The question for this part of the work was at what strain along [100] under uniaxial stress the minimum direct gap of SiGeO4 (C2) comes to 3.66 eV, within 0.02 eV. We answered it with PBE calculations in VASP. Only the settings -1.2, 0, +1.2 and +2.4 % were available for runs, and no values between them have been computed.

We began at +1.2 % and obtained 3.81 eV. Since the value was above the target and one run alone gave no indication of direction, we tried +2.4 % next and obtained 3.66 eV. The result matches the target of 3.66 eV within the tolerance, and with two runs made the search was finished.